The search covers 16 crystals of space group P-3m1, looking for one with a basal-plane thermal expansion coefficient at 300 K of 10.19 ×10⁻⁶/K, within 1.00 ×10⁻⁶/K. Each candidate is calculated separately with PBEsol in VASP.

Earlier calculations supply one number per candidate, the bulk modulus:

\begin{tabular}{lr}
\hline
candidate & bulk modulus (GPa) \\
\hline
NiCuSb2 & 108.94 \\
Zr2TaC2N & 280.21 \\
SrMg2As2 & 51.05 \\
K2PtC2 & 43.36 \\
ScIn2N3 & 189.70 \\
TiTaN2 & 312.31 \\
Hf2TaC2N & 293.02 \\
Al2Ni & 121.39 \\
TiAl & 108.27 \\
SrMg2Sb2 & 40.79 \\
MgPb2Se3 & 57.22 \\
AlIn2N3 & 201.72 \\
CdPb2S3 & 67.43 \\
Cs2PdC2 & 33.00 \\
GaIn2N3 & 191.43 \\
SiGe & 81.07 \\
\hline
\end{tabular}

Within crystals of space group P-3m1, earlier results link a higher bulk modulus to a smaller basal-plane thermal expansion coefficient at 300 K in most cases. That link steers the choice.

We begin with K2PtC2. Its basal-plane thermal expansion coefficient at 300 K comes out as 34.71 ×10⁻⁶/K.

The result is too high. Aiming lower, we pick a candidate with a higher bulk modulus, namely Hf2TaC2N with 293.02 GPa, and obtain 4.80 ×10⁻⁶/K.

A straight line through the last two results puts the target at a bulk modulus of about 248.03 GPa. Of the crystals left, Zr2TaC2N comes nearest, at 280.21 GPa, and gives 4.88 ×10⁻⁶/K.

Since the result is too low, the search turns to AlIn2N3, whose bulk modulus is lower at 201.72 GPa. Its result is 10.85 ×10⁻⁶/K.

The value lies within the tolerance, which makes this crystal the answer to the search.